The search covers 13 crystals that contain oxygen, looking for a minimum direct gap of 1.444 eV with a tolerance of 0.100 eV. Each candidate is calculated separately with PBE+U in GPAW. Before these calculations, the geometries were relaxed with PBE.

The search can draw on the mean atomic mass, which is known for every candidate:

```
candidate     structure  mean atomic mass (u)
ScGaCu2O4          P2/m                 38.22
LiTaO3             Cmcm                 47.18
ZnCd2SnO4          Pmm2                 59.11
MgCd5O6              Cm                 56.86
MgGeO2             P3m1                 32.23
Ta3SbO10             Pm                 58.90
Li2Pt4BiAsO8       P4mm                 75.38
Be3CdO4            Amm2                 25.43
ScAlCu2O4         P-3m1                 32.88
TiMn2SnO6            R3                 37.24
La2ZnNiO6           R-3                 49.79
Rb3K3Ag2O2        P-4m2                 62.14
Cd2As2O7           C2/m                 44.24
```

Within crystals that contain oxygen, those with a higher mean atomic mass have mostly shown a smaller minimum direct gap in earlier results, and the selection follows this rule. MgGeO2 comes first and gives 1.743 eV. The next candidate, ScGaCu2O4, has a higher mean atomic mass of 38.22 u, chosen because the last result was too high. Its result is 1.750 eV. The result for ScGaCu2O4 moved away from the target, against the rule of thumb, so the mean atomic mass is not all that matters. The search continues. With the result above the target, the search moves to a higher mean atomic mass and takes Cd2As2O7 (44.24 u), which gives 1.802 eV. With Cd2As2O7, the result moved the wrong way, a sign that the mean atomic mass does not determine everything. The search proceeds nonetheless. A value that is too high calls for a higher mean atomic mass, so La2ZnNiO6, whose mean atomic mass is 49.79 u, is calculated next, giving 1.427 eV. The target of 1.444 eV is met by La2ZnNiO6, at 1.427 eV, after four runs.